Calculations with PBEsol in GPAW 26.7.0 are used to find the thickness of a film with (10-10) faces at which the band gap of AlSb (wurtzite) is 1.93 eV, within 0.05 eV. Only the settings 3.8, 7.5, 11.3 and 15.1 Å are accessible to the calculations.

A first calculation at 11.3 Å gives 1.02 eV. As the result is too low and its dependence on the setting is not yet known, a second run follows at 15.1 Å, which yields 0.98 eV.

The change moved the value away from the target. The next run is therefore made on the other side, at 7.5 Å, and yields 1.10 eV. The last step was in the correct direction but too small. A further step to 3.8 Å yields 1.91 eV. The result is within the tolerance, so the search is complete after four runs.

The runs described above are listed below in the order in which they were performed.

| thickness (Å) | band gap (eV) |
|---|---|
| 11.3 | 1.02 |
| 15.1 | 0.98 |
| 7.5 | 1.10 |
| 3.8 | 1.91 |